# Searching crystals that contain strontium for a chosen band gap

Here we look for a crystal with a band gap of 3.78 eV, within 0.10 eV, among 13 crystals that contain strontium. One candidate at a time is calculated with RPBE using VASP. Here is the formation energy of every candidate, taken from earlier calculations:

```
candidate  structure  formation energy (eV/atom)
SrFeCO2       P4/mmm                       -0.69
SrHfAl2O6        R32                       -2.79
BaSrTi2O6      Fm-3m                       -2.92
SrTiAl2O6      I-42m                       -2.60
SrB2          P6/mmm                        0.22
SrHfO3        P4/mbm                       -3.21
SrCaTi2O6      Fm-3m                       -2.92
BaSrZr2O6       Pmm2                       -3.10
BaSrHf2O6       Cmmm                       -3.20
SrTi2PbO6      Fm-3m                       -2.54
BaSrHf2O6       Pmm2                       -3.19
SrSi2         P6/mmm                       -0.27
SrMgTi2O6      Fm-3m                       -2.63
```

Here a trend helps: among crystals that contain strontium, a higher formation energy mostly goes with a smaller band gap, according to earlier results. This guides which candidate to try next. Starting with SrTi2PbO6, the calculation yields 1.84 eV. That falls short, so the next candidate is SrHfO3, with a lower formation energy of -3.21 eV/atom. Its result is 3.73 eV. That value is close enough to the target of 3.78 eV, and this crystal is the one the search was after. It took two runs.